### Target lattice parameter a of Ge6Te3Se2S (C2/m): search over pressure

At which pressure does the lattice parameter a of Ge6Te3Se2S (C2/m) reach 21.12 Å, within 0.01 Å? Calculations with PET-OMat-S in UPET answer this. The available settings are limited to 0, 0.5, 1 and 1.5 GPa.

The search starts at 0.5 GPa, with a result of 21.25 Å. The current value is too high. It is known that pressure usually shortens the lattice parameters. The next setting is therefore 1 GPa, giving 21.18 Å. The last two runs, joined by a straight line, put the target at about 1.43 GPa. The run at 1.5 GPa, nearest available, gives 21.12 Å. This meets the target within the tolerance. The search ends after three runs.